Out of 16 crystals of space group P2/m, we want the one with a Young's modulus of 43.5 GPa, within 10.0 GPa. Calculations use PET-MAD-S 1.6 in UPET 0.3.1 and treat one candidate at a time. The table below lists the volume per atom for each candidate, taken from earlier calculations.

```
candidate  volume per atom (Å³)
AgMo3                     15.99
AlSbP2F2                  19.17
YInB2N4                   13.29
Nb6CN5                    10.96
Ti8CN3                    12.49
ZrHfMo2N4                 11.07
TaW3                      16.38
GeBiTe2                   30.75
Y6ScInN8                  14.03
Ta2NbWO8                  11.57
Ta6CN5                    10.81
MgNbMo2                   16.75
YSc2InN4                  12.51
V6CN5                      8.68
TiTa2NbC4                 10.90
Co2PdPbO4                 11.38
```

Among crystals of space group P2/m, a larger volume per atom has so far mostly gone with a lower Young's modulus. This guides the choice of the next candidate.

Starting with TiTa2NbC4, we find a Young's modulus of 401.9 GPa. That is too high, so the next candidate has a larger volume per atom: GeBiTe2, with 30.75 Å³. It gives 46.0 GPa. The search ends here, since this is the crystal we wanted.